Using optB86b-vdW in VASP, we calculate the lattice parameter c of NiPdSiGe (Pmm2) at several settings of the pressure, looking for the one that gives 4.9545 Å within 0.0008 Å. Runs are available at 0, 1.5, 3 and 4.5 GPa and at no other settings.

Starting at 0 GPa, the calculation returns 4.9635 Å. A value that is too high can be corrected with some basic physics: pressure usually shortens the lattice parameters. So we move to 3 GPa. This gives 4.9509 Å. Drawing a straight line through the last two results, we expect the target near 2.1 GPa. We run at 1.5 GPa, the closest setting we can use, and get 4.9547 Å. This lies within the tolerance, so we are done.